This section looks for the strain along [11-20] under uniaxial stress at which Ge3Sn (R3m) has a mean nearest-neighbour distance of 2.5488 Å. A deviation of 0.0005 Å is allowed. The calculations use PBE in GPAW 26.7.0. The calculations can only be done at -3, -1.5, 0, +1.5 and +3 %.

The first calculation is at 0 %. The result is 2.5475 Å. So far the result is too low. Since stretching a crystal usually moves its atoms apart, the next setting should be +1.5 %. The run with +1.5 % gives 2.5490 Å. This is within the tolerance. The search is complete. An interpolation between the runs gives about +1.30 % for exactly 2.5488 Å.